## Search among crystals that contain aluminium for a given effective electron mass

Among 10 crystals that contain aluminium, one with an effective electron mass of 0.167 mₑ, within 0.020 mₑ, was sought by calculating candidates in sequence with VASP 6.6.1 and PBE+D3(BJ).

The band gap of each candidate is known from earlier calculations and is listed in the following table.

<table>
<tr><th>candidate</th><th>band gap (eV)</th></tr>
<tr><td>ScAlB10N12 (Imm2)</td><td>2.96</td></tr>
<tr><td>Al7GaTe4Se4 (R3m)</td><td>0.59</td></tr>
<tr><td>Al2SbAs (P3m1)</td><td>0.34</td></tr>
<tr><td>AlAsSe2S2 (P-4)</td><td>1.19</td></tr>
<tr><td>Al3BN4 (Cmc2_1)</td><td>3.73</td></tr>
<tr><td>AlGaO3 (R3m)</td><td>1.93</td></tr>
<tr><td>AlCuBr4 (C2/m)</td><td>1.23</td></tr>
<tr><td>Al3GaB4N8 (Pmm2)</td><td>2.24</td></tr>
<tr><td>AlIn3O6 (R3)</td><td>1.68</td></tr>
<tr><td>Al4B4SbAs3N4 (P-6m2)</td><td>0.41</td></tr>
</table>

For crystals that contain aluminium, earlier results indicate that the effective electron mass is mostly larger where the band gap is larger. I chose the candidates accordingly. A first calculation for Al7GaTe4Se4 gave 0.269 mₑ. The value was too high. Al2SbAs has a smaller band gap (0.34 eV) and gave 0.108 mₑ. A straight line through the last two results put the target at a band gap of about 0.43 eV. Of the remaining candidates, Al4B4SbAs3N4 came nearest (0.41 eV) and gave 0.218 mₑ. I found no crystal that meets the target of 0.167 mₑ. Judging by the values obtained and by the rule used to choose candidates, the sought crystal would have a band gap from 0.34 eV to 0.41 eV. None of the candidates not yet computed lies in this interval. Of those computed, Al4B4SbAs3N4 came closest, with 0.218 mₑ.